The search concerned YPbPS (P4/mmm): at which biaxial strain in the (001) plane would its density be 5.94 g/cm³, within 0.02 g/cm³? It was carried out with PBE in CP2K. No settings other than -1.2, 0, +1.2 and +2.4 % could be used for the runs.

The search began at +2.4 %, where the value came out at 5.81 g/cm³.

The current result was too low. As stretching a crystal usually lowers its density, the setting was moved to +1.2 %, where the value came out at 5.93 g/cm³. This lay within the tolerance of the target, and the search ended there after two runs.